Let us find, among 10 crystals of space group I-4m2, one whose effective hole mass is 0.231 mₑ within 0.010 mₑ. We calculate the candidates one by one with rSCAN in VASP.

We start from the band gap of the candidates, which earlier calculations provide:

| candidate | band gap (eV) |
|---|---|
| AlGa2Sb3 | 0.72 |
| MgCd4Se5 | 1.33 |
| AlGa2P3 | 1.90 |
| ZnCd4Se5 | 1.07 |
| AlGa2As3 | 1.32 |
| Al3Sb2As | 1.28 |
| AlGa2N3 | 2.94 |
| Si3Ge5Sn2 | 0.32 |
| Si4GeSn | 0.43 |
| Al5As2P3 | 1.76 |

Among crystals of space group I-4m2, a larger band gap has mostly gone with a larger effective hole mass in earlier results, which tells us where to look.

Our first calculation is for Si3Ge5Sn2, and it gives an effective hole mass of 0.088 mₑ.

Since the result is too low, ZnCd4Se5 comes next. Its band gap of 1.07 eV is larger. The calculation gives 0.237 mₑ.

This crystal meets the target, and we have found it after two runs.